# Finding the pressure that gives ZnCdO2 (R3m) a set lattice parameter a

VASP calculations with PBEsol guide the search. The target is a lattice parameter a of 3.3673 Å for ZnCdO2 (R3m), within 0.0040 Å. We vary the pressure. Only a fixed set of settings is available: 0, 2, 4, 6 and 8 GPa.

The search starts at 8 GPa, with a result of 3.2795 Å. Here pressure usually shortens the lattice parameters. Our result is too low, so 4 GPa is the sensible next step. It yields 3.3207 Å. We draw a straight line through the last two results. It hits the target near -0.5 GPa. We run at 0 GPa, the closest setting, and get 3.3658 Å. This meets the target of 3.3673 Å. The search ends.